Which of 8 crystals of space group Cm gives a bulk modulus of 42 GPa? We accept results within 4 GPa. Calculations use MACE-MPA-0+D3(BJ) in MACE, one candidate at a time.

For each candidate, the volume per atom is known from earlier calculations. The table lists these values.

| candidate | volume per atom (Å³) |
|---|---|
| MgZn3Cd2O6 | 13.4 |
| HfSnSe2S2 | 23.4 |
| Ga3InS4 | 23.4 |
| Mg2Zn3CdO6 | 12.7 |
| Hg5Te3Se2 | 33.1 |
| Sc2GaInO6 | 12.8 |
| Al2InSbAs2 | 26.3 |
| Al6Sb5P | 27.1 |

In earlier results for crystals of space group Cm, candidates whose volume per atom is larger mostly have a bulk modulus that is lower. We rely on this when choosing.

Candidate 1 is Al2InSbAs2. It gives 66 GPa. The result is above the target. The next candidate should have a larger volume per atom. We take Hg5Te3Se2, whose volume per atom is 33.1 Å³, and get 40 GPa. This crystal meets the target of 42 GPa within the tolerance. We stop here, after two runs.